My aim in this section is to find the strain along [001] under uniaxial stress at which Zr2Ti3N5 (C2/m) attains a volume per atom of 10.405 Å³, to within 0.007 Å³. The calculations were done with PBEsol, using VASP 6.6.1. The available data are limited to the settings 0, +1, +2 and +3 %.

The first run, at 0 %, gives 10.362 Å³. The search has so far produced a value that is too low. As stretching a crystal usually gives it more volume, the setting to try next is +2 %. Its result is 10.456 Å³. A straight line through the last two runs reaches the target at about +0.9 %. The nearest available setting is +1 %, and there I obtain 10.408 Å³. The result falls within the tolerance, and three runs were enough to reach it.